The aim here is to find the share of Ge replaced by Si that gives GeSn (I-4m2) a density of 4.599 g/cm³, within 0.050 g/cm³. All runs use PBEsol, in VASP. Runs are available only at 0, 33.3, 66.7 and 100 %.

At 0 %, the first run gives 5.553 g/cm³. Too high a result at the end of the range leaves only one direction open. The first run gave such a result. The next run therefore uses 33.3 %. It yields 5.242 g/cm³.

This is closer, but still short of the target. The next run goes on to 100 %. It gives 4.574 g/cm³. This meets the target of 4.599 g/cm³ within the tolerance. The search is complete. Interpolation between the runs puts the exact value of 4.599 g/cm³ at about 97.5 %.